To locate the shear strain between [11-20] and [1-100] that brings the minimum direct gap of RbLuSe2 (R-3m) to 2.53 eV (tolerance 0.01 eV), we carried out a series of PBE calculations with VASP. Calculations are available only at the following settings: 0, +2.25, +4.5 and +6.75 %.

The first run, at +6.75 %, gives 2.38 eV. The first run used the extreme setting and returned a value that was too low. This left settings on a single side of it, of which +4.5 % was tried next. The result was 2.46 eV.

The straight line through the last two points meets the target at roughly +2.5 %. We therefore ran +2.25 %, the nearest available setting, and obtained 2.53 eV. This lies within the tolerance of the target value, and the search therefore stops here.

The following table gathers the runs described above, arranged in the order in which they were made.

| strain (%) | minimum direct gap (eV) |
|---|---|
| 6.75 | 2.38 |
| 4.5 | 2.46 |
| 2.25 | 2.53 |